## Crystals that contain tin: selection by band gap

The task is to find, among 12 crystals that contain tin, one with a band gap of 5.3 eV to within 0.2 eV. Candidates are calculated one by one with HSE06@PBE in GPAW 26.7.0. All structures used here had first been relaxed with r2SCAN.

The known mean atomic masses of the candidates are as follows.

```
candidate	mean atomic mass (u)
Zn4SiGeSn2N8 (P1)	44
Sn4SeSO6 (R3m)	57
CsRbSn2Br6 (P4/mmm)	94
SiGe2SnO8 (Pmm2)	35
Si2GeSnO8 (C2)	31
Ba2SnO4 (I4/mmm)	65
Mg2SnF6 (P-62m)	31
Cs2SnBr6 (Fm-3m)	96
K2SnBr6 (P2_1/c)	75
Tl2SnBiAsS6 (P3)	91
Si3Ge2SnN8 (Pm)	33
Si3Ge2Sn (P3m1)	58
```

For crystals that contain tin, earlier calculations indicate that the band gap is mostly smaller where the mean atomic mass is higher. The selection of candidates follows this trend.

For Si3Ge2Sn, the first candidate, the band gap comes out at 0.8 eV. With the result below the target, Mg2SnF6 follows, having a mean atomic mass of 31 u, which is lower. Its result is 5.2 eV. As the value meets the target of 5.3 eV within the tolerance, the search ends with this crystal.